Of 16 films that contain selenium, I want the one whose ionisation energy is 4.600 eV, within 0.050 eV. Calculations with WC in GPAW are done for one candidate at a time. Before these calculations, all structures were relaxed with r2SCAN. Earlier calculations provide the band gap for all candidates, listed here.

```
candidate         crystal structure   film  band gap (eV)
CdSe(10-10)                wurtzite  7.6 Å            1.3
Cd3TeSeS(100)                  Imm2  4.4 Å            1.6
GeSnTeSe(11-20)                 R3m  6.3 Å            0.6
Sn3Te2Se(11-20)               P-3m1  8.7 Å            0.7
MgHgTeSe(11-20)                 R3m  8.9 Å            1.5
ZnCd2SeS2(100)                I-4m2  8.1 Å            1.5
ZnCdSe2(11-20)                  R3m  8.3 Å            1.6
In2AgAsSe2(100)               I-4m2  4.3 Å            0.3
Ca2TeSe(11-20)                  R3m  4.7 Å            2.6
Cd2TeSe(100)                 P4/nmm  4.2 Å            0.7
PbSe(110)                 rock salt  8.6 Å            1.1
ZnCdTeSe(11-20)                 R3m  6.4 Å            1.5
GaTlSe2(100)                 I4/mcm  4.0 Å            0.8
ZnHgSeS(11-20)                 P3m1  8.1 Å            1.4
Pb2SeS(100)                  P4/nmm  4.3 Å            1.6
Zn2BeSeS2(11-20)               P3m1  3.7 Å            3.5
```

For films that contain selenium, those whose band gap is larger have mostly had an ionisation energy that is higher as well, according to earlier results. That guides which candidate comes next.

Starting with Cd3TeSeS(100), the ionisation energy is 5.410 eV.

The result is above the target. I turn to a crystal with a smaller band gap, In2AgAsSe2(100) (0.3 eV), which gives 4.604 eV.

That matches the target of 4.600 eV, and the search stops after two runs.